### The product of resistivity and mean free path of crystals that contain copper: a targeted search

Aim of this experiment: find, among 13 crystals that contain copper, one with a product of resistivity and mean free path of 7.6 ×10⁻¹⁶ Ω m² (tolerance 0.2 ×10⁻¹⁶ Ω m²). Method: PBEsol in GPAW, one candidate after the other. The table below lists the volume per atom of each candidate, known from earlier calculations.

```
candidate   structure  volume per atom (Å³)
Cu3Ag            Cmmm                  12.9
CuIrWMo          Pmm2                  14.1
AlCu2Pt         P-3m1                  13.3
AlCoCu           P3m1                  12.0
CoCu           P4/mmm                  11.0
CuAu             Pmma                  14.4
TaAl2Cu        P4/mmm                  14.6
Co3Cu      Cu3Au type                  10.8
NiCu2          I4/mmm                  11.0
CuPt3          P4/mmm                  14.2
CuAu3      Cu3Au type                  16.0
CuAgIrRu         P3m1                  14.0
AlCu3           Fm-3m                  12.1
```

Earlier results for crystals that contain copper show that those with a larger volume per atom mostly have a larger product of resistivity and mean free path. This guides the choice of the next candidate.

1. The first calculation, for CuAu, gives 7.9 ×10⁻¹⁶ Ω m².
2. Since we are above the target, we move to a smaller volume per atom. CuIrWMo, at 14.1 Å³, gives 9.4 ×10⁻¹⁶ Ω m².
3. CuIrWMo does not follow the rule of thumb: its result lies further from the target. This shows that the volume per atom is not all that matters. The search continues. Since we are above the target, we move to a smaller volume per atom. Cu3Ag, at 12.9 Å³, gives 7.5 ×10⁻¹⁶ Ω m².

The search is complete: this is the crystal we were after, found after three runs.